Worked example: choosing from germanium vacancies by defect formation energy

We are given 9 germanium vacancies and wish to find one whose defect formation energy lies within 0.40 eV of 9.75 eV. The defect formation energy is computed for a single candidate at a time, with SevenNet-0+D3(BJ) in SevenNet.

Earlier calculations have provided the maximum shift of a host atom for every candidate. These are collected in the following table.

| candidate | crystal structure | defect | max. shift of a host atom (Å) |
|---|---|---|---|
| Si2GeN4 | P2_1/m | Ge vacancy, cell of 27 atoms | 0.11 |
| SiGeO4 | P2_1/c | Ge vacancy, cell of 35 atoms | 0.15 |
| SiGe3N4O2 | P1 | Ge vacancy (site 1 of 3), cell of 29 atoms | 0.20 |
| TiGeO4 | I4_1/a | Ge vacancy, cell of 23 atoms | 0.37 |
| Si2Ge3SnN8 | Pm | Ge vacancy (site 2 of 3), cell of 27 atoms | 0.16 |
| Si3Ge3N8 | Pm | Ge vacancy (site 3 of 3), cell of 27 atoms | 0.14 |
| GeO2 | P4_2/mnm | Ge vacancy, cell of 23 atoms | 0.09 |
| ZnGeAs2 | I-42d | Ge vacancy, cell of 31 atoms | 0.50 |
| SiGe | Cm | Ge vacancy (site 3 of 4), −2% biaxial strain in the (11-20) plane, cell of 31 atoms | 0.39 |

In earlier results for germanium vacancies, those with a larger maximum shift of a host atom have mostly had a lower defect formation energy, so we choose candidates with this in mind.

The search opens with the Ge vacancy in ZnGeAs2, which gives 1.84 eV. The target has not been reached, and so the next choice is the Ge vacancy in SiGe3N4O2, with a smaller maximum shift of a host atom (0.20 Å). This gives 9.75 eV. With this result we have found the crystal sought, and the search ends.